**Searching crystals that contain titanium for a target density of states near the Fermi level**

Among 12 crystals that contain titanium, we search for a density of states near the Fermi level of 0.462 states/eV per atom, with a tolerance of 0.040 states/eV per atom. The density of states near the Fermi level is calculated for one candidate after another, with PBE in GPAW. The structures used here come from an earlier relaxation with LDA. The mean atomic mass of each candidate is already known. It is listed below.

| candidate | mean atomic mass (u) |
|---|---|
| TiMn2AuO4 (Pmmm) | 52.3 |
| Ti4Si3Ge (Cmmm) | 43.5 |
| TiTaCo6 (P4/mmm) | 72.8 |
| TiIrO4 (Cmmm) | 50.7 |
| TiNbSi2 (Pmmm) | 49.2 |
| Ti2InAg (P4mm) | 79.6 |
| TiNbO4 (P-4m2) | 34.1 |
| Ti2TaCu3 (P3m1) | 77.9 |
| Ti3Hg (Cu3Au type) | 86.0 |
| TiTaW2 (Cmm2) | 149.1 |
| Sr2TiNbO6 (P4/mmm) | 41.2 |
| TiWSi4 (F222) | 57.3 |

I used a trend from earlier results for crystals that contain titanium. In these, a higher mean atomic mass mostly comes with a higher density of states near the Fermi level. The first candidate is TiMn2AuO4. Its density of states near the Fermi level comes out as 0.206 states/eV per atom. Since the result is too low, we look for a higher mean atomic mass. TiTaCo6 has 72.8 u. Its result is 1.016 states/eV per atom. From the last two results, a straight line suggests a mean atomic mass near 58.8 u. We take TiWSi4, whose mean atomic mass is 57.3 u. The result is 0.324 states/eV per atom. After three runs, the search did not find the wanted crystal. Its mean atomic mass should lie between 57.3 u and 72.8 u, given the search rule and the results so far. We have no untried candidate with a mean atomic mass in that range. Of the crystals we tried, TiWSi4 came closest, with 0.324 states/eV per atom.